We calculate the lattice parameter a of WO3 (R-3c) with r2SCAN in VASP at several values of the share of W replaced by Se, and stop when it reaches 4.853 Å within 0.030 Å. At present the workflow accepts just the settings 0, 25, 50, 75 and 100 %.

We begin with a run at 25 %, which gives 5.040 Å.

We are above the target, but one result cannot show the direction. A second run at 75 % gives 4.753 Å.

The last two runs define a straight line that meets the target at roughly 58 %. We take 50 %, the nearest available setting, and obtain 4.867 Å.

We meet the target of 4.853 Å at 50 %, with 4.867 Å. This takes three runs altogether.